# The biaxial strain in the (001) plane at which TiSi (Pnma) attains a chosen volume per atom

The aim here is to find the biaxial strain in the (001) plane at which TiSi (Pnma) has a volume per atom of 14.633 Å³ to within 0.040 Å³. We address this with PBEsol in the unnamed plane-wave code. Runs are available at 0, +1, +2 and +3 % and at no other settings.

At 0 %, the starting point, the result is 14.501 Å³. The value so far is too low. Since stretching a crystal usually gives it more volume, the next run moved to +2 %, which gave 14.939 Å³. Following a straight line through the two most recent runs, we expect the target around +0.6 %. At +1 %, the nearest available setting, we obtain 14.720 Å³. None of the settings gives a result within the tolerance. The target, 14.633 Å³, falls between the results for 0 % and +1 %, which sit next to each other in the list. Of these, +1 % comes closer, with 14.720 Å³, while a straight-line estimate between the two gives about +0.6 %.

All of the runs described above are summarised in the following table, in chronological order.

```json
[
  {"strain (%)": 0, "volume per atom (Å³)": 14.501},
  {"strain (%)": 2, "volume per atom (Å³)": 14.939},
  {"strain (%)": 1, "volume per atom (Å³)": 14.720}
]
```